Search over biaxial strain in the (11-20) plane for a target minimum direct gap of ZnS (P6_3mc)

Calculations with G0W0@r2SCAN in VASP are used to find the biaxial strain in the (11-20) plane at which the minimum direct gap of ZnS (P6_3mc) comes to 3.549 eV, within 0.010 eV. All calculations were performed on structures previously relaxed with r2SCAN. The runs are limited to -0.8, 0, +0.8 and +1.6 %, and no other settings can be calculated.

A first run was made at 0 %, giving 3.646 eV. The result is too high. Since one run does not show which way to go, a second run was made at −0.8 %, giving 3.650 eV. The next run was made on the other side, at +1.6 %, because the last step had gone the wrong way. It gave 3.442 eV. Since the target falls between the values at 0 % and +1.6 %, a run at +0.8 %, between the two, was made and gave 3.549 eV. The result lies within the tolerance of the target, and no further runs are made. In total, four runs were required.